Setting the share of Sn replaced by Si to reach a chosen density in SnO2 (Pbcn)

The task is to set the share of Sn replaced by Si so that the density of SnO2 (Pbcn) is 4.7 g/cm³, give or take 0.2 g/cm³. We use PBEsol calculations in the unnamed plane-wave code. Only the following settings are possible for the runs: 0, 25, 50, 75 and 100 %.

We begin with a run at 25 %. It gives 6.6 g/cm³. This is too high. One run does not show which way to go. So we make a second run at 75 %. It gives 5.3 g/cm³. A linear estimate from the last two runs gives about 98 %. The closest setting we have is 100 %. The run there gives 4.3 g/cm³. Between 75 % and 100 % there is no other setting. The target of 4.7 g/cm³ lies between their results, but neither is within the tolerance. The closest is 100 %, with 4.3 g/cm³. A linear estimate gives about 90 %.